I looked for a crystal among 8 crystals of space group P-3m1 that contain nickel with a volume per atom of 18.4 Å³, give or take 0.3 Å³. Each candidate was calculated in turn with PBE in VASP 6.6.1. Known mean atomic mass of the candidates:

| candidate | mean atomic mass (u) |
|---|---|
| In3Ni2 | 92.37 |
| Li2CoNiO4 | 24.44 |
| Fe2Ni9Pt | 69.58 |
| Na2CoNiO4 | 28.45 |
| MnNiTe2 | 92.21 |
| NiCuSn2 | 89.91 |
| Fe5Ni | 56.32 |
| K2CoNiO4 | 32.48 |

The choice follows a trend seen earlier among crystals of space group P-3m1 that contain nickel, where a higher mean atomic mass mostly goes with a larger volume per atom.

1. I began with Na2CoNiO4 and got 9.9 Å³.
2. To bring the value up I chose NiCuSn2, with a higher mean atomic mass (89.91 u). It gives 18.4 Å³.

That matches the target of 18.4 Å³ within the tolerance, so this crystal is the one, found after two runs.